The question is which of 12 films that contain aluminium comes within 0.08 eV of a band gap of 0.41 eV. Calculations with PBEsol in VASP check one candidate at a time.

Each candidate already has a calculated mean nearest-neighbour distance. The values are these:

| candidate | crystal structure | film | mean nearest-neighbour distance (Å) |
|---|---|---|---|
| Zn2Al16In3(100) | – | 14 Å, Zn at the surface | 2.7672 |
| Al3Ir(111) | Cu3Au type | 13.3 Å | 2.6538 |
| Ti2Al2CN(010) | Imm2 | 6.2 Å | 2.0220 |
| Sc2Al3InN6(10-10) | P31m | 14.8 Å | 1.9230 |
| Al2BAsP2(100) | Imm2 | 7.3 Å | 2.1025 |
| AlGaBSb3(11-20) | P3m1 | 8.3 Å | 2.4496 |
| Al3In2AsP4(11-20) | R3m | 4.0 Å | 2.3539 |
| AlAgS2(110) | I-42d | 8.0 Å | 2.2781 |
| AlIn5N6(10-10) | P31m | 5.2 Å | 2.0129 |
| NbAlO4(100) | C2/m | 5.8 Å | 1.8404 |
| AlIn3N4(11-20) | P3m1 | 5.1 Å | 1.9980 |
| AlGaCo2(110) | P4/mmm | 8.0 Å | 2.4117 |

In films that contain aluminium, a larger mean nearest-neighbour distance usually comes with a smaller band gap, according to earlier results. The search relies on this.

The first candidate is AlIn5N6(10-10), with a band gap of 0.32 eV. The value is too low. Next comes AlIn3N4(11-20), with a smaller mean nearest-neighbour distance of 1.9980 Å, and it gives 0.45 eV. The value falls within the tolerance, which makes this the crystal the search looks for.